Target: a minimum direct gap of 4.427 eV for LaYH6O6 (P-6), with a tolerance of 0.008 eV. The setting to vary is the biaxial strain in the (0001) plane, and the calculations use r2SCAN in GPAW. Only the settings -2.4, -1.2, 0, +1.2 and +2.4 % are available, so the search is limited to these values.

The first run, at 0 %, gives 4.364 eV. Too low so far. To learn which way to move, we add a run at -1.2 %, which gives 4.401 eV. The linear estimate from the last two runs puts the target near -2.0 %. We run at -2.4 %, the closest setting available, and get 4.442 eV. Between the neighbouring settings -2.4 % and -1.2 % lies the target of 4.427 eV, and neither result is within the tolerance. The nearest is -2.4 %, at 4.442 eV. Linear interpolation between the two results places the target at roughly -2.0 %.